Take In3Cu2Ag5 (Pm). We change its biaxial strain in the (001) plane until the volume per atom is 19.824 Å³, within 0.050 Å³. The calculations are MACE-MPA-0, done in MACE. The catch is that runs exist for -3, -1.5, 0, +1.5 and +3 % and for nothing in between.

Start with 0 %. The value comes out at 19.278 Å³. Right now we are too low. From physics, stretching a crystal usually gives it more volume. So the next run should use +3 %. That run gives 19.840 Å³. This meets the target 19.824 Å³ within the tolerance. No more runs are needed.